At which pressure does PbS (P6_3/mmc) reach a width of the top valence band of 2.47 eV, within 0.06 eV? We determine this by r2SCAN calculations with the unnamed plane-wave code. For this question, only the settings -2, -1, 0, 0.3, 0.7, 1.5, 3, 5, 7.5 and 10 GPa are open to us in the runs.

The first run, at 0 GPa, gives 2.02 eV. The value is below the target. A single run does not show the direction, so we try 1.5 GPa next and obtain 2.18 eV. From a linear estimate through the two most recent runs, the target should lie at about 4.22 GPa. The next run is at 5 GPa, the nearest available setting, and gives 2.50 eV. With this, the target of 2.47 eV is met within the tolerance, and the search stops.